The task in this entry is to find, among 12 crystals of space group P3m1 that contain nickel, one whose elastic constant C44 is 35.1 GPa within 2.0 GPa. Each candidate is calculated separately with SevenNet-0 in SevenNet 0.13.0. The formation energy of each candidate is known from earlier calculations and is listed below.

```
candidate    formation energy (eV/atom)
InNiAg                           0.0137
Al2GaNi2                        -0.5606
NiCu2Pt                         -0.0005
CoNiPtSi6                       -0.4422
NiCuRu                           0.1503
Fe2Co5Ni3                        0.0609
InNi2AgBi                        0.0167
Zr3Ni2RuSi3                     -0.5093
Al6CoNiRu                       -0.4275
Al3NiAg                         -0.3217
NiCuSn                           0.0960
Al3NiPtRh                       -0.9159
```

In earlier results for crystals of space group P3m1 that contain nickel, crystals with a higher formation energy mostly had a higher elastic constant C44. I rely on this when picking the next candidate.

1. Beginning with Zr3Ni2RuSi3, I get 39.6 GPa.
2. The value exceeds the target. Next comes Al2GaNi2, with a lower formation energy of -0.5606 eV/atom, and it gives 34.1 GPa.

The search is complete after two runs, since this is the crystal sought.